The task is to locate the biaxial strain in the (110) plane for which the volume per atom of Zr2CuSe4 (spinel) equals 22.57 Å³, with a tolerance of 0.01 Å³. All runs use PET-OMAD-S in UPET 0.3.1. Calculations are available only at -0.5, 0, +0.5 and +1 %, so the question can be answered only for these settings.

At 0 %, the initial calculation yields 22.39 Å³. Given that stretching a crystal usually gives it more volume, and that the present value is too low, the setting +0.5 % follows. Its result is 22.48 Å³. According to a linear estimate from the last two runs, the target lies at about +1.00 %. A run at the nearest available setting, +1 %, gives 22.58 Å³. Since the target of 22.57 Å³ is met within the tolerance, the search stops here.